Target: a volume per atom of 21.64 Å³ for Ge (diamond), with a tolerance of 0.10 Å³. We vary the pressure and calculate each case with PBE in GPAW. Any run has to use one of 0, 2, 4 and 8 GPa. Settings in between are not available.

The first calculation is at 0 GPa, and it gives 24.00 Å³. So far the result is too high. The physics helps here: pressure lowers the volume per atom. Following that, we run 4 GPa and obtain 22.64 Å³. From the last two runs, a straight line gives about 6.9 GPa. Closest available is 8 GPa, which gives 21.62 Å³. This is close enough to 21.64 Å³, within the tolerance. The search ends after three runs.